Screening of crystals that contain palladium for formation energy

The objective is to find, among 13 crystals that contain palladium, a crystal whose formation energy is −2.02 eV/atom within 0.08 eV/atom. Each candidate is calculated separately with LDA in SIESTA.

Earlier calculations provide the mean nearest-neighbour distance for each candidate. These values are given in the following table.

| candidate | mean nearest-neighbour distance (Å) |
|---|---|
| Pd4Se3O (I-42m) | 2.21 |
| FeNi2Pd (R3m) | 2.46 |
| Sr2ZnPdO4 (P4/mmm) | 2.03 |
| Fe2PdPt (Pmmm) | 2.62 |
| PdIrSi2 (P2_1/m) | 2.40 |
| Pd3Ir (C2/c) | 2.66 |
| Ni2PdIrGe4 (Pm) | 2.38 |
| CuAuPd4Sn2 (Amm2) | 2.71 |
| NiAuPdSn (P3m1) | 2.48 |
| BaPdO2 (P4/mmm) | 2.20 |
| NiPdIr2Ge4 (Pm) | 2.42 |
| CoNi2Pd (P2/m) | 2.50 |
| Ni2PdRuSi4 (Pm) | 2.30 |

Previous results for crystals that contain palladium suggest that a larger mean nearest-neighbour distance is mostly accompanied by a higher formation energy. The next candidate is chosen on this basis.

A first calculation, for Pd3Ir, gives 0.07 eV/atom.

With the result too high, a candidate with a smaller mean nearest-neighbour distance is selected, namely Sr2ZnPdO4 at 2.03 Å. It yields −1.98 eV/atom.

The crystal sought has thus been found after two runs.